PET-OMat-S+D3(BJ) calculations in UPET are used to find the share of Ge replaced by Si at which Ge3N4 (P6_3/m) has a shear modulus of 108 GPa, to within 2 GPa. Only the settings 0, 33.3, 66.7, 83.3 and 100 % are open for runs.

Starting at 33.3 %, the result is 87 GPa. Too low. One run does not show which way to go, so a second run is made at 83.3 %: 108 GPa. That lies close enough to the target of 108 GPa, and the search stops here after two runs.